Calculations with PBEsol in GPAW 26.7.0, done one candidate at a time, are used to find which of 10 crystals of space group Fm-3m that contain iodine has a band gap of 1.995 eV within 0.080 eV.

From earlier calculations, the formation energy of every candidate is already known:

\begin{tabular}{lr}
\hline
candidate & formation energy (eV/atom) \\
\hline
K2CuBiI6 & -0.914 \\
Cs2WI6 & -0.927 \\
Na2LuAgI6 & -1.093 \\
K2LuAgI6 & -1.289 \\
Cs2SnI6 & -1.150 \\
K2LuAuI6 & -1.198 \\
K2AgWI6 & -0.606 \\
Cs2LuAgI6 & -1.397 \\
Cs2GePbI6 & -1.113 \\
K2InBiI6 & -0.988 \\
\hline
\end{tabular}

For crystals of space group Fm-3m that contain iodine, earlier results show that the band gap is mostly smaller where the formation energy is higher. This rule guides which candidate comes next.

Cs2SnI6 comes first. Its band gap is 0.000 eV.

With the result too low, Cs2LuAgI6 is chosen for its lower formation energy of -1.397 eV/atom. It returns 1.984 eV.

That value meets the target of 1.995 eV, so this crystal is the one looked for.